**A crystal among crystals that contain hydrogen with the target minimum direct gap**

The question was which of these 12 crystals that contain hydrogen reaches a minimum direct gap of 1.7 eV, give or take 0.1 eV. I worked through them one by one with vdW-DF-cx in SIESTA.

The table below lists the formation energy of each candidate, which I took from earlier calculations.

<table>
<tr><th>candidate</th><th>structure</th><th>formation energy (eV/atom)</th></tr>
<tr><td>BaAlSiH</td><td>P3m1</td><td>-0.585</td></tr>
<tr><td>Sc2H2C</td><td>I-4m2</td><td>-0.299</td></tr>
<tr><td>CaH2O2</td><td>P-3m1</td><td>-2.022</td></tr>
<tr><td>Lu2H2C</td><td>I-4m2</td><td>-0.200</td></tr>
<tr><td>Ca2PH</td><td>P3m1</td><td>-0.906</td></tr>
<tr><td>Sr2PH</td><td>P3m1</td><td>-0.914</td></tr>
<tr><td>KAl2TlH8</td><td>Cmmm</td><td>-0.121</td></tr>
<tr><td>KBaH3</td><td>cubic perovskite</td><td>-0.257</td></tr>
<tr><td>BaLiH3</td><td>cubic perovskite</td><td>-0.694</td></tr>
<tr><td>Sc2H3Br3</td><td>R32</td><td>-1.350</td></tr>
<tr><td>Y2H2C</td><td>I-4m2</td><td>-0.238</td></tr>
<tr><td>In2H2C</td><td>I-4m2</td><td>0.742</td></tr>
</table>

Earlier results for crystals that contain hydrogen show that those with a higher formation energy mostly have a smaller minimum direct gap, so I used that to guide my choice.

The first candidate was BaAlSiH. Its minimum direct gap is 1.2 eV. Too low. Next I took Sr2PH, whose formation energy is lower (-0.914 eV/atom), and got 1.7 eV. The calculation for Sr2PH gives 1.7 eV, which meets the target. That was after two runs.